This section searches 12 point defects in crystals that contain oxygen for a maximum gap near the Fermi level of 1.4 eV within 0.1 eV. Each candidate is calculated in turn with PBE in SIESTA 5.4.2.

The following table shows the distance to the site's neighbours of each candidate, taken from earlier calculations.

| candidate | crystal structure | defect | mean distance to neighbours (Å) |
|---|---|---|---|
| ZrTiO4 | I-4m2 | Nb-doped, cell of 30 atoms | 2.016 |
| TiO2 | Fd-3m | Ga-doped, cell of 24 atoms | 1.852 |
| LiZn3SbO6 | R-3c | Cd-doped, cell of 44 atoms | 2.361 |
| TiSi2O6 | C2 | Ag-doped, cell of 36 atoms | 2.014 |
| HfZn2O4 | spinel | Y-doped, cell of 28 atoms | 2.136 |
| CdSnO3 | R32 | Bi-doped, cell of 30 atoms | 2.296 |
| Ba2TiSnO6 | P4mm | 8.33% F | 2.289 |
| WO3 | P4/ncc | 8.33% N | 1.818 |
| SrZrO3 | cubic perovskite | In-doped, cell of 40 atoms | 2.139 |
| SiO2 | C2 | N-doped, cell of 24 atoms | 1.690 |
| Li2NbBiO6 | R-3 | 16.7% P | 2.430 |
| MgO | wurtzite | Ga-doped, cell of 36 atoms | 1.958 |

Among point defects in crystals that contain oxygen, a larger distance to the site's neighbours mostly goes with a smaller maximum gap near the Fermi level, according to earlier results. The search uses this to pick the next candidate. We begin with Ga-doped TiO2, which gives 3.4 eV. This is too high, so we turn to a crystal with a larger distance to the site's neighbours: In-doped SrZrO3, with 2.139 Å, which gives 3.4 eV. We continue with Li2NbBiO6 with 16.7% P, whose distance to the site's neighbours is larger at 2.430 Å, because the last result is too high. This yields 0.5 eV. The last two results, joined by a straight line, point to a distance to the site's neighbours of about 2.340 Å. Among the candidates left, Cd-doped LiZn3SbO6 with 2.361 Å is nearest, and its result is 1.1 eV. Drawing a straight line through the two latest results, we expect the target at a distance to the site's neighbours of about 2.327 Å. We take Bi-doped CdSnO3, at 2.296 Å the closest left, and obtain 0.2 eV. The result for Bi-doped CdSnO3 moves away from the target, against the rule of thumb, so the distance to the site's neighbours does not decide the matter on its own. We continue with Ba2TiSnO6 with 8.33% F, whose distance to the site's neighbours is smaller at 2.289 Å, because the last result is too low. This yields 1.4 eV. This crystal meets the target of 1.4 eV, and the search stops.